**Which of the crystals of space group Imm2 that contain carbon has the wanted mean nearest-neighbour distance**

Task: among 11 crystals of space group Imm2 that contain carbon, identify one whose mean nearest-neighbour distance is 1.84 Å to within 0.02 Å. The mean nearest-neighbour distance is obtained with PBE calculations in CP2K, one crystal at a time.

Each candidate's mean atomic mass is already available and is listed here.

| candidate | mean atomic mass (u) |
|---|---|
| Si3Sn2C | 55.6 |
| Ge9C | 66.6 |
| HfSi2Ge2C | 65.3 |
| Ti2Mo2CN | 52.3 |
| Ti2WMoCN | 66.9 |
| NbSi2C3 | 30.9 |
| TaSi2C3 | 45.5 |
| SnGeSiC | 57.9 |
| GeSn3C2 | 75.5 |
| Si2SnC3 | 35.2 |
| Si4SnPbC4 | 48.6 |

For crystals of space group Imm2 that contain carbon, earlier results show the mean nearest-neighbour distance is mostly larger where the mean atomic mass is higher. That points the way.

Starting with Ti2Mo2CN, the calculated mean nearest-neighbour distance is 2.04 Å.

Too high, so Si2SnC3 is tried next, with its lower mean atomic mass of 35.2 u. Result: 1.84 Å.

This crystal therefore meets the requirement, which ends the search.